Calculations with Quantum ESPRESSO 7.5, using PBE, are employed to determine the biaxial strain in the (0001) plane at which the in-plane stress of LiNbO3 (R3c) equals 1.35 GPa to within 0.30 GPa. Calculations are, however, available only at -1.5, -0.75, +0.75 and +1.5 %, so the answer must be drawn from these settings alone.

A first calculation at -0.75 % produces -1.64 GPa. Because more stretching needs more tensile stress, a value that is too low indicates which side of the range to explore. The next run, at +0.75 %, yields 1.52 GPa.

As this is within the tolerance of the target, the search is complete, having required two runs in all. Interpolation indicates that exactly 1.35 GPa lies at about +0.669 %.